The aim is to find which of 12 sheets that contain antimony has a minimum direct gap of 1.273 eV to within 0.030 eV. Candidates are taken one at a time and calculated with PBE+D3 in CP2K 2026.2. Earlier calculations provide the mean nearest-neighbour distance of every candidate, as summarized in the following table.

```
candidate                    form  mean nearest-neighbour distance (Å)
Bi3SbTe4SeS          single layer                                2.982
Sb2Te3                   3 layers                                3.069
Sb4Te3Se2S           single layer                                2.920
BiSbSe3              single layer                                2.861
BiSbTe3                  2 layers                                3.082
Sb2Se3                   2 layers                                2.858
InBi2SbS6                2 layers                                2.589
BiSbS3               single layer                                2.728
BiSbTe2Se    parallel, Te over Te                                3.039
Cd2SbPS6                 2 layers                                2.317
Bi3SbTe6                 2 layers                                3.092
Sb2S3                    2 layers                                2.734
```

In sheets that contain antimony, as earlier results show, the minimum direct gap mostly decreases as the mean nearest-neighbour distance becomes larger. This served as our guide in the search. The search begins with Bi3SbTe4SeS. Its minimum direct gap is 1.208 eV. The result is below the target. We therefore pick Sb4Te3Se2S, whose mean nearest-neighbour distance is smaller at 2.920 Å, and obtain 0.970 eV. The result for Sb4Te3Se2S moved away from the target, against the rule of thumb, so the mean nearest-neighbour distance is not all that counts. We continue the search. Since the value is too low, the next choice is BiSbS3, with a smaller mean nearest-neighbour distance of 2.728 Å. Its result is 1.039 eV. The last result falls short, so we go to InBi2SbS6, where the mean nearest-neighbour distance is smaller (2.589 Å). The calculation gives 1.019 eV. Here the result for InBi2SbS6 went against the trend in mean nearest-neighbour distance, moving away from the target. We take this into account and continue. To bring the value up, we take Cd2SbPS6, which has a smaller mean nearest-neighbour distance (2.317 Å). This gives 1.283 eV. This crystal is the one the search was after. Finding it took five runs in total.